## Setting the biaxial strain in the (110) plane to match a wanted density for Cu2ZnSnSe4 (I-4)

This search looks for the biaxial strain in the (110) plane that brings the density of Cu2ZnSnSe4 (I-4) to 5.61 g/cm³ within 0.01 g/cm³, using VASP with SG4. The settings available for a run are 0, +0.75, +1.5 and +2.25 %, and nothing in between.

Our first setting is 0 %, which gives 5.75 g/cm³.

Running +0.75 % next gives 5.70 g/cm³. This setting was chosen because the value was too high and stretching a crystal usually lowers its density.

From the last two runs, a linear estimate lands at about +2.10 %. The closest setting we have is +2.25 %. There the value is 5.61 g/cm³.

This meets the target within the tolerance. The search took three runs in total.